**Tuning the strain normal to the plane of Pb2TeS (Pmm2) by biaxial strain in the (100) plane**

For Pb2TeS (Pmm2) we search for the biaxial strain in the (100) plane that gives a strain normal to the plane of −0.998 % within 0.200 %. Each run is a MACE-MPA-0 calculation in MACE 0.3.16. Calculations can be done at -3, -1.5, +1.5 and +3 %, and at no other setting.

We start at −1.5 % and get 1.200 %. The current result is too high. It helps to recall that a crystal that is stretched in a plane usually gets thinner across it. Following that, we moved to +3 %, with a result of −2.126 %.

A straight line through the last two runs reaches the target at about +1.5 %. The nearest setting we can use is +1.5 %, and it gives −1.110 %. The result lies within the tolerance, and we stop the search at this point.